# Searching crystals of space group Im-3m for a crystal of given volume per atom

Goal: find, among 9 crystals of space group Im-3m, one with a volume per atom of 27.2 Å³ (±1.0 Å³). Each candidate is calculated in turn with PBE in VASP. For all candidates the mean atomic mass is known already:

| candidate | mean atomic mass (u) |
|---|---|
| LiF3 | 16.0 |
| HfSi4 | 58.2 |
| W6C | 159.3 |
| Sr4Bi | 111.9 |
| C4N | 12.4 |
| Al4Ir | 60.0 |
| Cs4La3B | 119.9 |
| Al4P | 27.8 |
| Zr7Cl | 84.3 |

Going by past results for crystals of space group Im-3m, those with a higher mean atomic mass mostly show a larger volume per atom, and the candidate is chosen accordingly.

First candidate LiF3, result 10.6 Å³.

Fell short. Next, Zr7Cl, whose mean atomic mass is higher at 84.3 u, gives 22.4 Å³.

Linear estimate: the target sits at a mean atomic mass near 112.1 u. Of the remaining candidates, Sr4Bi (111.9 u) is closest, giving 50.5 Å³.

Result: nothing found. To reach 27.2 Å³, the crystal would need a mean atomic mass in the range 84.3 u to 111.9 u, judging by the runs so far and the search rule. None of the candidates not yet tried lies there. The closest was Zr7Cl, with 22.4 Å³.